Which of 10 crystals of space group P6_3mc has an entropy at 298 K of 37.06 J/(K·mol of atoms), within 0.80 J/(K·mol of atoms)? The entropy at 298 K is calculated for one candidate at a time with PET-OMAD-S in UPET.

We know the mean atomic mass of all candidates beforehand. It is given in the table.

| candidate | mean atomic mass (u) |
|---|---|
| KSnSb | 93.19 |
| SiC | 20.05 |
| KSnP | 62.93 |
| ZnS | 48.72 |
| MgS | 28.18 |
| CdS | 72.23 |
| NaSnN | 51.90 |
| KSnAs | 77.58 |
| KSnBi | 122.26 |
| NaSnP | 57.56 |

The choice is guided by a trend seen in earlier results for crystals of space group P6_3mc. In these, the entropy at 298 K is mostly higher where the mean atomic mass is higher.

Starting with MgS, we obtain 26.63 J/(K·mol of atoms).

Since the value is too low, the next candidate should have a higher mean atomic mass. For NaSnP (57.56 u), the result is 37.10 J/(K·mol of atoms).

This lies within the tolerance. This crystal is the one that was sought.